Biaxial strain in the (001) plane needed for a given mean nearest-neighbour distance in Al2Au (antifluorite)

Target: a mean nearest-neighbour distance of 2.6028 Å ± 0.0010 Å for Al2Au (antifluorite). Setting varied: biaxial strain in the (001) plane. Method: PBEsol, run in the unnamed code. The accessible settings are limited to -1, 0, +1 and +2 %.

At +2 % the first run gives 2.6141 Å. The result so far is too high. As stretching a crystal usually moves its atoms apart, the search moves to 0 %, which yields 2.5994 Å. With the target between the results at 0 % and +2 %, the next setting is +1 %, giving 2.6060 Å. Result: no setting qualifies. The neighbours 0 % and +1 % bracket 2.6028 Å without reaching the tolerance. +1 % is nearer, with 2.6060 Å. On a straight line between them, 2.6028 Å is reached at about +0.5 %.